### Picking out one of the elemental crystals by its Young's modulus

Here we search 15 elemental crystals for one whose Young's modulus comes to 105 GPa within 10 GPa. Calculations with PET-OMat-S in UPET are run for one candidate at a time.

The following table gives, for each candidate, the volume per atom found in earlier calculations.

| candidate | volume per atom (Å³) |
|---|---|
| Ta (P6/mmm) | 18.655 |
| Sr (fcc) | 54.862 |
| Ni (fcc) | 10.765 |
| K (bcc) | 72.873 |
| Rh (Fd-3m) | 15.033 |
| Sn (I4/mmm) | 27.775 |
| Zr (P6/mmm) | 23.168 |
| Y (fcc) | 32.331 |
| C (P4_32_12) | 5.665 |
| Si (Ia-3) | 18.420 |
| Cr (bcc) | 11.574 |
| As (R-3m) | 22.568 |
| Au (P6_3/mmc) | 17.960 |
| Se (Pm-3m) | 22.785 |
| Cu (fcc) | 11.782 |

Earlier results for elemental crystals show that those with a larger volume per atom mostly have a lower Young's modulus. We used this to guide our choice of candidates.

1. Our first choice is Sr, with a calculated Young's modulus of 14 GPa.
2. Since we are below the target, we look for a smaller volume per atom. For Y it is 32.331 Å³, and the result is 43 GPa.
3. That is too low. The next candidate should have a smaller volume per atom, so we choose Zr, with 23.168 Å³, and obtain 112 GPa.

This is the crystal we were looking for, so the search ends here after three runs.